We screen 13 crystals of space group I4/mmm for a basal-plane Drude plasma energy of 7.68 eV, within 0.20 eV, calculating one candidate after another with PBEsol in VASP.

The table lists the Fermi velocity of the candidates, taken from earlier calculations.

| candidate | mean Fermi velocity (×10⁵ m/s) |
|---|---|
| YAg2 | 5.7 |
| TiAl3 | 4.6 |
| TaAl2Ru | 4.4 |
| Fe2NiPt | 4.3 |
| TaPd3 | 5.3 |
| VPd3 | 2.9 |
| Ag3Pd | 9.9 |
| NbAu2 | 3.4 |
| Si3Sn | 13.4 |
| HfAl2 | 5.7 |
| Zr2Cd | 3.6 |
| Ti3Ag | 2.0 |
| NbPd3 | 4.6 |

In crystals of space group I4/mmm, earlier results link a higher Fermi velocity mostly to a higher basal-plane Drude plasma energy. This trend guides which candidate comes next.

VPd3 comes first and gives 4.29 eV. This is too low, so a crystal with a higher Fermi velocity is next: YAg2, at 5.7 ×10⁵ m/s. It gives 4.77 eV. Since the value falls short of the target, Ag3Pd follows, with a higher Fermi velocity (9.9 ×10⁵ m/s) and a result of 7.14 eV. Too low, so we move to a higher Fermi velocity: Si3Sn, with 13.4 ×10⁵ m/s, gives 14.29 eV. After four runs, the search ends without a match. The results so far and the rule guiding the search place the wanted Fermi velocity between 9.9 ×10⁵ m/s and 13.4 ×10⁵ m/s, and no untried candidate falls in that range. The closest result was that of Ag3Pd, at 7.14 eV.